We look for the pressure that brings the mean nearest-neighbour distance of SrHfTi2O6 (R32) to 2.025 Å, within 0.001 Å, using PBE calculations in the unnamed plane-wave code. Runs are possible only at the following settings: 0, 1.5, 3 and 6 GPa.

The search starts at 0 GPa, which gives 2.027 Å. So far the value is too high, and pressure usually brings the atoms closer together. Hence the next run uses 1.5 GPa. Result: 2.024 Å. This matches the target of 2.025 Å within the tolerance, so the search ends after two runs.